Which of the crystals of space group R3m has the Young's modulus we want

You wanted to know which of the 12 crystals of space group R3m has a Young's modulus of 40 GPa, within 10 GPa. Since the Young's modulus has to be calculated for one candidate at a time, I ran them one after another with MACE-MPA-0 in MACE.

For each candidate, the mean nearest-neighbour distance is known from earlier calculations. Here they are:

| candidate | mean nearest-neighbour distance (Å) |
|---|---|
| Sc3AlGaN5 | 2.168 |
| Ni3Sn2IN | 2.148 |
| In5B2Sb7 | 2.622 |
| Zr2AuRhSn2 | 2.734 |
| Si7GeC8 | 1.905 |
| TaNb3CO3 | 2.220 |
| Sc2Hf3PC4 | 2.333 |
| Hf2CoAuSn2 | 2.622 |
| Mg2Zn2Te3Se | 2.673 |
| GaIn4Sb3As2 | 2.718 |
| AlGa4In3As8 | 2.519 |
| AlGa4P5 | 2.381 |

Among crystals of space group R3m, a larger mean nearest-neighbour distance has mostly gone with a lower Young's modulus in earlier results, which helped decide which candidate to try.

1. The search began with AlGa4P5, at 107 GPa.
2. Since the result was above the target, I moved to In5B2Sb7, with a larger mean nearest-neighbour distance of 2.622 Å, and got 45 GPa.

This is therefore the crystal the search was meant to find, reached after two runs.